Searching films with (10-10) faces for a chosen electron affinity

Among 11 films with (10-10) faces, which one has an electron affinity of 3.55 eV (within 0.06 eV)? We compute candidates singly with r2SCAN in the unnamed code.

Earlier calculations supply the band gap for all candidates. We list them in the table below.

| candidate | crystal structure | film | band gap (eV) |
|---|---|---|---|
| Li2SnF6(10-10) | P-31m | 17.5 Å | 6.4 |
| AlCuO2(10-10) | P6_3/mmc | 12.3 Å | 1.7 |
| Al3In3SbAs3P2(10-10) | P31m | 18.6 Å | 1.4 |
| InP(10-10) | wurtzite | 3.6 Å | 2.1 |
| SiSn(10-10) | wurtzite | 7.3 Å, H-capped | 1.2 |
| TlBiTe2(10-10) | R-3m | 7.9 Å | 0.2 |
| Li2HCl(10-10) | R-3m | 5.8 Å | 4.6 |
| SiO2(10-10) | P3_121 | 10.0 Å | 4.5 |
| MgTe(10-10) | NiAs type | 18.1 Å | 1.6 |
| GaIn5N6(10-10) | P31m | 5.2 Å | 0.5 |
| ZnO(10-10) | wurtzite | 8.5 Å | 1.4 |

For films with (10-10) faces, earlier results link a larger band gap mostly to a smaller electron affinity. We pick candidates with this in mind.

The first candidate is InP(10-10), and its electron affinity comes out as 3.40 eV.

Since the value is too low, we choose AlCuO2(10-10), with a smaller band gap of 1.7 eV, and obtain 3.08 eV.

AlCuO2(10-10) goes against the rule of thumb and moves away from the target. The band gap alone does not decide, and we go on. Since the value is too low, we choose SiSn(10-10), with a smaller band gap of 1.2 eV, and obtain 3.53 eV.

The result satisfies the target 3.55 eV, so the search ends here. It takes three runs.